The aim is to find, among 11 films with (110) faces, one with a surface energy of 1.21 J/m² within 0.10 J/m². Candidates are calculated one at a time with PBEsol in SIESTA.

From earlier calculations, the candidates have the following values of mean nearest-neighbour distance.

| candidate | crystal structure | film | mean nearest-neighbour distance (Å) |
|---|---|---|---|
| TiN(110) | rock salt | 9.0 Å | 2.0399 |
| LiMg(110) | CsCl type | 14.5 Å | 2.9346 |
| ScAg(110) | CsCl type | 12.0 Å | 2.8601 |
| NiPtGe2(110) | Pmc2_1 | 12.4 Å | 2.3910 |
| TiMoN(110) | I4_1md | 4.4 Å | 1.9575 |
| CsTlICl(110) | P4mm | 13.7 Å | 3.1281 |
| LaNiBi(110) | half-Heusler | 7.0 Å | 2.7117 |
| Cu2AuSn(110) | Cmcm | 10.0 Å | 2.5890 |
| NiS2(110) | Pa-3 | 7.8 Å | 2.1462 |
| GaCuSe2(110) | I-42d | 5.9 Å | 2.3941 |
| GaAs(110) | zinc blende | 8.0 Å | 2.4562 |

Among films with (110) faces, a larger mean nearest-neighbour distance has in earlier results mostly gone with a lower surface energy. The search makes use of this. The first candidate is TiMoN(110), whose surface energy comes out as 3.16 J/m². As the value is above the target, LaNiBi(110) is tried next, having a larger mean nearest-neighbour distance (2.7117 Å). It yields 1.20 J/m². The crystal therefore meets the requirement, and the search stops after two runs.